I looked for a change in volume per atom of 1.36 %, within 0.09 %, among 12 antimony-doped crystals that contain sulfur. Each candidate was calculated in turn, using LDA in VASP 6.6.1. These are the distances to the site's neighbours from earlier calculations, one per candidate.

```
candidate  crystal structure                                                                defect  mean distance to neighbours (Å)
Mg4Se3S                  R3m                                            Sb-doped, cell of 32 atoms                             2.72
Sn2SeS3                 P3m1                                            Sb-doped, cell of 24 atoms                             2.92
Mg6SeS5                 P3m1                                            Sb-doped, cell of 48 atoms                             2.71
BeCdSeS                  R3m                                            Sb-doped, cell of 28 atoms                             2.32
ZnCdSeS                 P3m1  Sb-doped, −1.5% biaxial strain in the (0001) plane, cell of 36 atoms                             2.62
TaPbS2              P6_3/mmc                                            Sb-doped, cell of 32 atoms                             2.82
ZrHfS4                 P-3m1                                            Sb-doped, cell of 24 atoms                             2.57
WMoS4                  P-6m2                                            Sb-doped, cell of 24 atoms                             2.51
ZnCd3S4                 P3m1  Sb-doped, −2.4% biaxial strain in the (0001) plane, cell of 32 atoms                             2.69
ZnS                      R3m                                            Sb-doped, cell of 24 atoms                             2.51
SrLi2GeS4              I-42m   Sb-doped, +0.8% biaxial strain in the (001) plane, cell of 32 atoms                             2.45
TaWSe2S2                P3m1                                            Sb-doped, cell of 24 atoms                             2.85
```

Earlier results help here. For antimony-doped crystals that contain sulfur, those with a larger distance to the site's neighbours mostly show a smaller change in volume per atom. So the distance to the site's neighbours guides the search. I started with Sb-doped WMoS4, which gave 3.44 %. The result was above the target. So I went to a larger distance to the site's neighbours and chose Sb-doped TaPbS2 (2.82 Å). That gave −0.37 %. From the last two results, a linear estimate suggests a distance to the site's neighbours of about 2.68 Å. So I ran Sb-doped ZnCd3S4, whose distance to the site's neighbours of 2.69 Å is closest. That gave 1.41 %. That matches 1.36 % within the tolerance. This is the one. It took three runs.